## Biaxial strain in the (0001) plane needed for the target volume per atom of LiAsO3 (R-3c)

Using PBEsol in VASP, we search for the biaxial strain in the (0001) plane at which the volume per atom of LiAsO3 (R-3c) equals 11.304 Å³ within 0.010 Å³. At present, runs can be done only at 0, +0.5, +1 and +1.5 %.

The first result, at 0 %, is 11.005 Å³. So far the result is too low, and stretching a crystal usually gives it more volume. The search therefore moves to +0.5 %, giving 11.099 Å³. A straight line through the last two results meets the target at about +1.59 %, so we run at the nearest available setting, +1.5 %, and get 11.298 Å³. This is within tolerance of the target, so the search ends.